# Searching among crystals of the CsCl type for a target density

Among 10 crystals of the CsCl type, we look for a density of 8.4 g/cm³, allowing a tolerance of 0.3 g/cm³. The density is computed with PBE in GPAW 26.7.0, one candidate at a time.

Each candidate's mean atomic mass is available beforehand and is shown below.

```
candidate  mean atomic mass (u)
CuRu                         82
AlGa                         48
FeMo                         76
AgMo                        102
MgSc                         35
ZnCu                         64
HfV                         115
NbRu                         97
LiCl                         21
AlNi                         43
```

Earlier results for crystals of the CsCl type show a tendency for the density to be higher when the mean atomic mass is higher. This is used to guide the selection.

1. The first candidate is LiCl, with a density of 2.0 g/cm³.
2. The value falls short of the target, so we turn to a higher mean atomic mass and calculate CuRu (82 u), which yields 10.6 g/cm³.
3. The last two results define a straight line that reaches the target at a mean atomic mass of about 66 u. The nearest candidate still available is ZnCu, with 64 u, and its result is 8.2 g/cm³.

The search thus ends with this crystal, which meets the target within the tolerance.